### Finding a target volume per atom among crystals of space group C222

Among 11 crystals of space group C222, we look for one that reaches a volume per atom of 28.331 Å³, within 0.600 Å³, calculating each candidate with PBEsol in VASP 6.6.1. Each candidate comes with a known mean atomic mass, as listed below:

<table>
<tr><th>candidate</th><th>mean atomic mass (u)</th></tr>
<tr><td>TiNb2Si6</td><td>45</td></tr>
<tr><td>Hf2NbVO8</td><td>52</td></tr>
<tr><td>B6SbAsP4</td><td>32</td></tr>
<tr><td>Ti2NbVSi8</td><td>39</td></tr>
<tr><td>Si11Ge</td><td>32</td></tr>
<tr><td>Hf2TiSi6</td><td>64</td></tr>
<tr><td>Ti3GeO8</td><td>29</td></tr>
<tr><td>HfSn3O8</td><td>55</td></tr>
<tr><td>AuPdBi8</td><td>198</td></tr>
<tr><td>RbGa4Tl3Te4Se4</td><td>113</td></tr>
<tr><td>Ta2NbSi6</td><td>69</td></tr>
</table>

Earlier results for crystals of space group C222 guide the search. In these crystals, the volume per atom is mostly larger when the mean atomic mass is higher. A first calculation for Ti2NbVSi8 yields 13.595 Å³. Too low, so we pick a crystal with a higher mean atomic mass, namely AuPdBi8 at 198 u. It yields 28.267 Å³. This value meets the target of 28.331 Å³, so the search has found its crystal.